## Adjusting biaxial strain in the (001) plane to reach a set density for ScS (rock salt)

At which biaxial strain in the (001) plane does the density of ScS (rock salt) reach 3.65 g/cm³, within 0.01 g/cm³? This is answered with WC calculations in SIESTA 5.4.2. Calculations can be carried out only at the following settings: -1, 0, +1 and +2 %.

The search starts at 0 %, which gives 3.72 g/cm³. Because stretching a crystal usually lowers its density, a value that is too high indicates which side to search next. The choice is +2 %, giving 3.59 g/cm³. From a linear estimate through the last two runs, the target lies near +1.1 %. The run at +1 %, the closest available, gives 3.65 g/cm³. This is within the tolerance of the target, and the search ends.